## The lattice parameter c of CsSnI3 (P4/mbm) as a function of the share of Sn replaced by Pb

Which share of Sn replaced by Pb brings the lattice parameter c of CsSnI3 (P4/mbm) to 6.390 Å, within 0.008 Å, was established by successive PET-MAD-S 1.6 calculations with UPET 0.3.1. Only the settings 0, 25, 50, 75 and 100 % can be examined, as the runs are restricted to these values.

At 25 %, the initial run yields 6.366 Å.

To learn how the value responds, a second run at 50 % follows the first, too low, result. It gives 6.405 Å.

The search thus closes without a match. The results at 25 % and 50 % lie on either side of the target of 6.390 Å, with 50 % the nearer at 6.405 Å, but neither is within the tolerance. Joining the two results by a straight line puts the target at approximately 40 %.